The target is a density of 9.61 g/cm³ for HfTiNbN3 (P-3m1), within 0.01 g/cm³. To find the strain along [0001] under uniaxial stress that gives it, runs with PBEsol in VASP 6.6.1 were made. Only the following settings are available for the runs: -3, -1.5, 0, +1.5 and +3 %.

The first run, at -1.5 %, gives 9.66 g/cm³. So far the value is too high. Since stretching a crystal usually lowers its density, the next setting lies on the side that corrects this, and +1.5 % gives 9.57 g/cm³. A straight line through the last two runs reaches the target at about +0.2 %. The nearest available setting is 0 %, which gives 9.62 g/cm³. This meets the target: at 0 %, the value is 9.62 g/cm³, after three runs in total.